Maximum zone-centre phonon frequency without LO shift across crystals that contain sulfur: searching for a target value

The question is which of 12 crystals that contain sulfur has a maximum zone-centre phonon frequency without LO shift of 323.73 cm⁻¹, within 5.00 cm⁻¹. The maximum zone-centre phonon frequency without LO shift is calculated with Stillinger-Weber in LAMMPS 22 Jul 2025, one candidate at a time.

For each candidate the mean atomic mass is already available:

```
candidate             mean atomic mass (u)
Zn3SeS2 (I-4m2)                         57
Hg4SeS3 (P3m1)                         122
Zn3TeS2 (I-4m2)                         65
ZnHgTeS (P-4m2)                        106
Zn2Cd2HgS5 (Cm)                         72
Zn2HgS3 (I2_12_12_1)                    71
Hg4Te2SeS (Pm)                         146
Zn3Cd3TeSe3S2 (P31m)                    80
Zn4CdSe3S2 (R3m)                        67
Cd4Te2SeS (Pm)                         102
Hg3Se2S (I-4m2)                        132
Zn5CdSe2S4 (P3m1)                       60
```

Among crystals that contain sulfur, a higher mean atomic mass has mostly gone together with a lower maximum zone-centre phonon frequency without LO shift in earlier results, and we can use that to pick candidates.

The first candidate is Hg3Se2S, and its maximum zone-centre phonon frequency without LO shift comes out at 336.99 cm⁻¹.

To bring the value down, the next candidate needs a higher mean atomic mass. That is Hg4Te2SeS, with 146 u, which gives 321.38 cm⁻¹.

So this crystal is the one, found after two runs.